The aim here is to find, among 9 crystals that contain titanium, one with a shear modulus of 66 GPa to within 3 GPa. Each candidate gets its own PET-OMAD-S calculation in UPET 0.3.1, one after the other. Earlier calculations already give the formation energy of each candidate, listed below.

| candidate | structure | formation energy (eV/atom) |
|---|---|---|
| TiRu | CsCl type | -0.7482 |
| Hf2TiC3 | I4/mmm | -0.9362 |
| ZrTiMo2Si4 | Pm | -0.6261 |
| ZrHf3TiN5 | Imm2 | -1.9357 |
| Ti6Ta5NbAl12 | I4/mmm | -0.3202 |
| TiW2Si3Ge3 | Cm | -0.2993 |
| Ti2Nb2CN3 | Pmmm | -1.4161 |
| TiTaAl5Mo | P4/mmm | -0.2486 |
| TiTa2MoSi4 | Pmm2 | -0.4012 |

Among crystals that contain titanium, a higher formation energy has mostly gone with a lower shear modulus in earlier results, so that is our guide here.

Our first calculation, for Hf2TiC3, gives 165 GPa. The value is too high, so we went for TiTaAl5Mo, which has a higher formation energy of -0.2486 eV/atom. It gives 66 GPa. This is the one we were looking for, found after two runs.